PBEsol calculations with SIESTA locate the biaxial strain in the (010) plane giving Ta2O5 (Cmmm) an effective hole mass of 2.108 mₑ (tolerance 0.004 mₑ). The accessible settings are restricted to -1.5, -1, -0.5 and 0 %.

Starting at -1.5 % gives 2.027 mₑ. Since the first run used an end setting and fell short, the remaining candidates lie on one side only. The next run, at -1 %, gives 2.049 mₑ. From a straight line through the last two points, the target lies near +0.34 %. The run at 0 %, closest to it, yields 2.109 mₑ. This is within tolerance of the target, and no further runs are needed.